Screening crystals of space group I4_1/amd for a target mean nearest-neighbour distance

The aim was to identify, among 10 crystals of space group I4_1/amd, a crystal whose mean nearest-neighbour distance is 2.4815 Å to within 0.0300 Å, with each candidate calculated in turn by PBEsol in VASP.

Each candidate's mean atomic mass, known in advance, is listed below.

| candidate | mean atomic mass (u) |
|---|---|
| GaCuSe2 | 72.8 |
| MgFe2O4 | 28.6 |
| As2Se | 76.3 |
| Fe2AsO5 | 33.3 |
| NiCu | 61.1 |
| AuCl | 116.2 |
| MgCr2O4 | 27.5 |
| LiGaO2 | 27.2 |
| Pt4SiGe | 146.8 |
| ZnHgO2 | 74.5 |

For crystals of space group I4_1/amd, earlier results indicate that the mean nearest-neighbour distance is mostly larger where the mean atomic mass is higher. We use this to guide the choice. A first calculation for ZnHgO2 gives 2.0976 Å. With the result below the target, we turned to AuCl, whose mean atomic mass of 116.2 u is higher, and found 2.2882 Å. Since the result falls short of the target, we moved to a higher mean atomic mass and calculated Pt4SiGe (146.8 u), obtaining 2.4823 Å. The search therefore ends with this crystal, which is the one that was sought.